Here we search 9 crystals that contain gallium for a band gap of 2.52 eV, allowing 0.20 eV. The calculations use WC in Quantum ESPRESSO and treat one candidate at a time. The crystal structures were not relaxed with the same method. That step had already been done with LDA. Each candidate comes with a known mean atomic mass, listed here.

\begin{tabular}{lrr}
\hline
candidate & structure & mean atomic mass (u) \\
\hline
Ga2Cd3SiO8 & Cm & 45.2 \\
Al2GaInO6 & Cm & 33.5 \\
GaS & I4/mcm & 50.9 \\
AlGa3SbP3 & Pmm2 & 56.4 \\
AlGaO3 & R-3 & 28.9 \\
AlGa3SbN3 & Pmm2 & 50.0 \\
Ga3InN4 & Pm-3m & 47.5 \\
AlGa3SbAs3 & Pmm2 & 72.8 \\
ScAl2GaO6 & R3 & 26.5 \\
\hline
\end{tabular}

In earlier results for crystals that contain gallium, crystals whose mean atomic mass is higher mostly have a band gap that is smaller. This gives us a reasonable order in which to try the candidates.

The calculation for ScAl2GaO6 comes first and gives 4.65 eV. The result is above the target. We therefore choose a candidate with a higher mean atomic mass, namely Ga2Cd3SiO8 at 45.2 u, and obtain 0.71 eV. A linear estimate gives a mean atomic mass of about 36.6 u. Among the remaining candidates, Al2GaInO6 comes closest at 33.5 u. It gives 2.65 eV. This crystal is the one we were looking for, so the search ends here.